## Setting the minimum direct gap of Al4SeC2S (I-4) by varying the shear strain between [100] and [001]

Sought: the shear strain between [100] and [001] that brings the minimum direct gap of Al4SeC2S (I-4) to 1.37 eV, within 0.01 eV. Each run uses LDA in GPAW 26.7.0. Before these calculations, all structures had been relaxed with r2SCAN. The choice is limited to 0, +1.8, +3.6 and +5.4 %, since calculations are possible at these settings and at no others.

The search begins at 0 %, with a result of 1.41 eV.

The first run used the setting at one end of the range, and its result was too high. Only settings on one side remain, so the next run used +1.8 %, which gave 1.38 eV. This is within the tolerance. The search is complete after two runs.